At which pressure does the density of BN (P6_3/mmc) reach 2.431 g/cm³, within 0.010 g/cm³? Calculations with LDA in SIESTA 5.4.2 answer this. Runs are available only at 0, 1.5, 3 and 6 GPa.

First result: 2.665 g/cm³, at 6 GPa.

Because pressure raises the density, a result that is too high points to 1.5 GPa. That run gives 2.510 g/cm³.

A straight line through the last two runs reaches the target near −0.8 GPa. The nearest available setting, 0 GPa, gives 2.433 g/cm³.

That meets the target: 0 GPa gives 2.433 g/cm³, after three runs.